Search of crystals of four elements for a target formation energy

Candidates: 12 crystals of four elements. The formation energy of each is calculated in turn with PBEsol in VASP until one reaches -1.3275 eV/atom within 0.0700 eV/atom.

Known mean atomic mass for all candidates:

| candidate | mean atomic mass (u) |
|---|---|
| Pb5TeSe2S2 (R-3m) | 139 |
| Ti2Ru2CN (I-4m2) | 54 |
| Cr4CdFeS8 (F-43m) | 45 |
| Sc2AlGaN4 (I4/mmm) | 30 |
| TaReSi2Pb2 (C2/m) | 140 |
| CaPb2TeO6 (Fm-3m) | 68 |
| Fe3Rh3SiGe2 (P-6) | 72 |
| LaMg2PO2 (I4/mmm) | 42 |
| GaCd2AgS4 (I-42m) | 66 |
| Rb6CuAuO2 (P-6m2) | 81 |
| CoCuAu4Sn2 (I4mm) | 143 |
| Mg2Zn2CdS5 (R3m) | 45 |

The choice of candidate follows a trend seen in earlier results for crystals of four elements. There, a higher mean atomic mass mostly comes with a higher formation energy. First run: Cr4CdFeS8, giving -0.6098 eV/atom. The result is above the target, so the next candidate has a lower mean atomic mass: Sc2AlGaN4, at 30 u. It gives -1.3442 eV/atom. Sc2AlGaN4 meets the target with -1.3442 eV/atom, after two runs.